Problem: which of 14 crystals of space group R3m has a minimum direct gap of 1.387 eV within 0.100 eV? The minimum direct gap is calculated one candidate at a time with r2SCAN in the unnamed plane-wave code. Structures: relaxed with PBEsol prior to these calculations.

For every candidate the mean atomic mass is available in advance:

\begin{tabular}{lr}
\hline
candidate & mean atomic mass (u) \\
\hline
GaAlAs2 & 62 \\
MgGaInO4 & 39 \\
MgZn4Se4S & 63 \\
Zn5Se2S3 & 58 \\
AlGa4N5 & 38 \\
GaInAs2 & 84 \\
GaIn3N4 & 59 \\
Pb5TeSeS3 & 134 \\
Al2GaIn2P5 & 51 \\
Sr2ClF3 & 45 \\
SrCaPt3O8 & 65 \\
Zn3GaInO6 & 43 \\
Hf2CoCuGe2 & 104 \\
InGaZnO4 & 45 \\
\hline
\end{tabular}

Rule from earlier results, limited to crystals of space group R3m: a higher mean atomic mass mostly goes with a smaller minimum direct gap. This rule guides the choice.

1. Calculation begins with MgZn4Se4S, which gives 2.060 eV.
2. The value is above the target, which calls for a higher mean atomic mass. SrCaPt3O8, at 65 u, gives 1.343 eV.

This crystal is the one sought, and the search ends after two runs.